Results of the mean nearest-neighbour distance search over crystals that contain tellurium

Here is the search for a mean nearest-neighbour distance of 2.77 Å, within 0.02 Å, among 13 crystals that contain tellurium. Each candidate was calculated in turn with vdW-DF-cx in SIESTA.

Here are the known values of the mean atomic mass for all the candidates.

```
candidate          mean atomic mass (u)
Ge2TeSe (R-3m)                     88.0
Cd4TeSe3 (P-43m)                  101.8
Sn4Te5S3 (Pm)                     100.8
Al2TeS (P4/mmm)                    53.4
BeHg4Te5 (Imm2)                   144.9
V3Cu2TeS6 (P-62m)                  50.0
Bi3SbTe6 (R3m)                    151.4
Hg2Pb3Te5 (C2/m)                  166.1
Ge2PbTe3 (Immm)                   122.5
PtGe2Te3 (Immm)                   120.5
InTe (R3m)                        121.2
ZnPbTe2 (R-3m)                    131.9
In2TeSe (P-3m1)                   109.1
```

The guide here was a trend from earlier results for crystals that contain tellurium, in which a higher mean atomic mass mostly comes with a larger mean nearest-neighbour distance.

The first candidate was Ge2PbTe3, and its mean nearest-neighbour distance came out as 3.01 Å.

Too high, so I picked Ge2TeSe, whose mean atomic mass of 88.0 u is lower. Its result was 2.88 Å.

Going by a straight line through the last two results, a mean atomic mass of about 58.8 u should hit the target. That made Al2TeS, with 53.4 u, the next choice, and it gave 2.78 Å.

This one fits, and the search ended after three runs.